ZnIn2Te4 (I-4): control of the mean nearest-neighbour distance by variation of the biaxial strain in the (001) plane

The biaxial strain in the (001) plane at which the mean nearest-neighbour distance of ZnIn2Te4 (I-4) reaches 2.716 Å, within 0.001 Å, is determined from calculations with PBE+D3 in CP2K 2026.2. The settings accessible to the calculations are restricted to -1.6, -0.8, 0, +0.8 and +1.6 %.

The search is started at 0 %, which yields 2.724 Å.

It is known that stretching a crystal usually moves its atoms apart. With the value so far too high, −0.8 % was therefore calculated next, giving 2.720 Å.

A straight line through the last two results reaches the target at about −1.60 %. The nearest available setting, −1.6 %, gives 2.716 Å.

The target value, 2.716 Å, is thus reached within the tolerance, and the search was stopped.